**Screening of crystals of four elements for a wanted minimum direct gap**

To identify which of 11 crystals of four elements reaches a minimum direct gap of 2.10 eV, within 0.20 eV, the candidates are calculated in turn with HLE16 in VASP 6.6.1. Structures relaxed previously with HSE06 were used for these calculations.

Values of the mean atomic mass are known for all candidates and are summarised below.

| candidate | mean atomic mass (u) |
|---|---|
| GaInAsP (Pmm2) | 72.61 |
| BaSrTi2O6 (Pmm2) | 41.67 |
| TiZn2SnO6 (R3) | 39.33 |
| BaTi2PbO6 (Pmm2) | 53.63 |
| Ba2TaBiO6 (C2/m) | 76.06 |
| Li6PClO5 (F-43m) | 14.47 |
| LaAlAu2O4 (C2/m) | 77.98 |
| LaAlCu2O4 (C2/m) | 44.62 |
| LaAlAg2O4 (C2/m) | 55.70 |
| BaCaTi2O6 (Pmm2) | 36.91 |
| Li6PIO5 (F-43m) | 21.50 |

Earlier results for crystals of four elements show that a higher mean atomic mass mostly goes with a smaller minimum direct gap. This is used to guide the choice. The search starts with TiZn2SnO6, giving 3.09 eV. The value lies above the target. The next candidate, BaTi2PbO6, has a higher mean atomic mass (53.63 u) and yields 2.26 eV. With this result, the search is concluded. This crystal meets the target.